The aim is to identify which of 9 crystals that contain nitrogen has a density of 8.0 g/cm³, within 0.5 g/cm³. The density is calculated for one candidate at a time with PBEsol in the unnamed plane-wave code. The mean atomic mass of each candidate is already known and is listed below.

```
candidate         mean atomic mass (u)
Be3N2 (P6_3/mmc)                    11
Ta5N6 (P6_3/mcm)                    90
ScAl7N8 (Cm)                        22
GaIn3N4 (Pm)                        59
Ta2NO (Imma)                        98
GaIn7N8 (P3m1)                      62
Al5Ga3N8 (Cm)                       29
MgIn2N2 (R-3m)                      56
WN (P-6m2)                          99
```

For crystals that contain nitrogen, earlier results indicate that the density is mostly higher where the mean atomic mass is higher. The candidates are chosen on this basis.

Starting with MgIn2N2, a value of 6.5 g/cm³ was obtained. As the last result is too low, GaIn7N8, with a higher mean atomic mass (62 u), was calculated next and gave 6.9 g/cm³. To bring the value up, the next pick had a higher mean atomic mass. It was Ta5N6, whose mean atomic mass was 90 u, and the result was 13.7 g/cm³. After three runs, the search was concluded. According to the guiding rule and the values computed so far, a suitable crystal would be expected to have a mean atomic mass in the range from 62 u to 90 u. None of the remaining candidates lies in this range. Of the crystals examined, GaIn7N8 came closest, with 6.9 g/cm³.